Problem: from 13 crystals that contain zinc, find a crystal with an elastic constant C13 of 73.69 GPa (tolerance 3.00 GPa). The elastic constant C13 is computed with PET-OMAD-S in UPET 0.3.1 for one candidate at a time.

Earlier calculations give the following values of volume per atom for the candidates.

| candidate | volume per atom (Å³) |
|---|---|
| Mg2Zn2CdSe5 (I-4m2) | 25.0 |
| Zn5CdSe6 (P3m1) | 23.3 |
| ZnSiO3 (R-3) | 9.0 |
| Y3Mg2Zn (P-3m1) | 24.8 |
| ZnIn2Se4 (I-4) | 26.5 |
| CaZnSbF (P4/nmm) | 19.4 |
| MgZnSe2 (P4/mmm) | 19.3 |
| MgZn2Te3 (I-4m2) | 29.7 |
| ZnHgS2 (P6_3mc) | 22.1 |
| Zn4C3 (R-3m) | 12.0 |
| Zn2WGeO6 (R3) | 11.9 |
| Zn7CdTe8 (R3m) | 28.7 |
| Zn4Te3Se (R3m) | 26.6 |

For crystals that contain zinc, earlier results suggest that a larger volume per atom usually comes with a lower elastic constant C13, so the choice follows that trend. For MgZn2Te3, chosen first, the result is 35.77 GPa. The value is too low. Moving to a smaller volume per atom, we calculate MgZnSe2, whose volume per atom is 19.3 Å³, and obtain 40.34 GPa. The last value is too low. Choosing a smaller volume per atom leads to Zn2WGeO6, with a volume per atom of 11.9 Å³, which gives 73.31 GPa. Since this value is within the tolerance of the target, the crystal is the one sought, found after three runs.